To find a crystal among 12 crystals that contain caesium with an elastic constant C12 of 16.0 GPa to within 1.0 GPa, sequential MACE-MPA-0 calculations were carried out in MACE. The volume per atom of each candidate, known from earlier calculations, is listed below.

| candidate | structure | volume per atom (Å³) |
|---|---|---|
| Cs4GePb3Br12 | Im-3m | 41.6 |
| Cs3CuF5 | P4/mbm | 23.8 |
| Cs3Sr | Cu3Au type | 96.0 |
| CsNiP3O9 | R3 | 16.6 |
| Cs3NbO8 | I-42m | 20.0 |
| Cs2SnCl6 | Fm-3m | 34.6 |
| CsYHf2O6 | P4/mmm | 14.2 |
| Cs4TiSnI12 | R-3m | 47.5 |
| Cs2SnPbCl6 | P4/mmm | 36.9 |
| CsSrI2Cl | P4/mmm | 48.2 |
| CsCdBr3 | cubic perovskite | 36.0 |
| Cs4SeS | R-3m | 48.5 |

Candidates were chosen according to earlier findings for crystals that contain caesium, in which a larger volume per atom mostly accompanied a lower elastic constant C12.

For Cs4GePb3Br12, calculated first, the elastic constant C12 came out as 9.0 GPa.

The result fell short of the target, so a candidate with a smaller volume per atom was calculated next. For CsCdBr3, with 36.0 Å³, the result was 14.1 GPa.

A linear estimate based on the last two results gave a volume per atom of about 33.9 Å³. The candidate Cs2SnCl6, with 34.6 Å³, was closest and resulted in 4.4 GPa.

Against the expected tendency, Cs2SnCl6 gave a value further from the target. The volume per atom was therefore not the only factor, and the search went on. As the result was too low, Cs3CuF5 followed, with a smaller volume per atom of 23.8 Å³. It gave 15.3 GPa.

This crystal was accordingly the one sought, and no further candidates were examined after four runs.